## Finding a crystal with a given volume per atom among crystals that contain tin

We are looking for a volume per atom of 11.01 Å³, within 0.60 Å³, among 12 crystals that contain tin. The volume per atom is calculated for one crystal at a time, with PBEsol in VASP.

Each candidate's mean atomic mass is known in advance and listed here.

```
candidate	mean atomic mass (u)
Ag2Pd7Sn3 (P3m1)	109.7
Au3Pd5Sn8 (Pm)	129.5
K2SnAs2 (Ibam)	69.3
Sn2TeS (Cm)	99.3
LiNi3AgSnO8 (R3m)	38.4
PbSnS2 (Fd-3m)	97.5
SnSb (WC type)	120.2
BaHf2SnO6 (Pmm2)	70.9
Sn3Se2S (Cmcm)	91.0
Si5SnC6 (R3)	27.6
HfSn3O8 (P2)	55.2
SrZrTiSnO6 (F-43m)	44.1
```

This trend holds for crystals that contain tin in earlier results: a higher mean atomic mass mostly comes with a larger volume per atom. It helps us decide which candidate to try. First up is SnSb, with a result of 26.38 Å³. Since the result exceeds the target, the next candidate has a lower mean atomic mass. This is HfSn3O8 (55.2 u), which gives 11.99 Å³. From the last two results, a straight line points to a mean atomic mass of about 50.8 u. Among those left, SrZrTiSnO6 is closest with 44.1 u. The calculation gives 12.92 Å³. So SrZrTiSnO6 did not behave as the rule of thumb predicts. The mean atomic mass does not tell the whole story, but we continue the search. Since the result exceeds the target, the next candidate has a lower mean atomic mass. This is LiNi3AgSnO8 (38.4 u), which gives 10.69 Å³. So this crystal is the one we were looking for.